At which biaxial strain in the (001) plane does the in-plane stress of LaPb3 (Cu3Au type) reach 0.50 GPa, within 0.10 GPa? Answered by r2SCAN calculations in the unnamed code. The settings are limited to -2, -1, +1 and +2 %.

Start at -1 %, giving -0.41 GPa. More stretching needs more tensile stress. With the value too low, this points to +2 %, which gives 0.94 GPa. The last two points, joined by a straight line, give about +1.0 %. Closest available is +1 %, giving 0.45 GPa. This is within tolerance, and the search ends after three runs.